The question was which of 10 crystals that contain scandium had an effective hole mass of 0.662 mₑ, within 0.030 mₑ. We calculated the effective hole mass one candidate at a time, with PW91 in FLEUR MaX-R8.1. We did not relax the structures in these runs. That had been done beforehand with PBE.

From earlier calculations we already had the band gap of each candidate, listed below.

```json
[
  {"candidate": "Sc5Ga2N7 (R-3m)", "band gap (eV)": 0.64},
  {"candidate": "Y2ScInN4 (C2/m)", "band gap (eV)": 0.98},
  {"candidate": "Sc2Al3In3N8 (Cmm2)", "band gap (eV)": 1.56},
  {"candidate": "Sc3C2I (P-3m1)", "band gap (eV)": 0.31},
  {"candidate": "YScAlN3 (P3m1)", "band gap (eV)": 0.39},
  {"candidate": "YSc2InN4 (R3m)", "band gap (eV)": 0.80},
  {"candidate": "LuSc2AlO6 (R3)", "band gap (eV)": 4.37},
  {"candidate": "ScInN2 (P-4m2)", "band gap (eV)": 1.20},
  {"candidate": "Y2Sc4AlInN8 (P-1)", "band gap (eV)": 0.68},
  {"candidate": "ScBiSeO2 (I4mm)", "band gap (eV)": 1.26}
]
```

We relied on a trend from earlier results for crystals that contain scandium: a larger band gap mostly came with a larger effective hole mass. We picked Sc2Al3In3N8 to start with, and it came out at 0.855 mₑ. The value was too high. Next came Y2ScInN4, a crystal with a smaller band gap (0.98 eV), and it gave 0.654 mₑ. That result met the target, and we were done after two runs.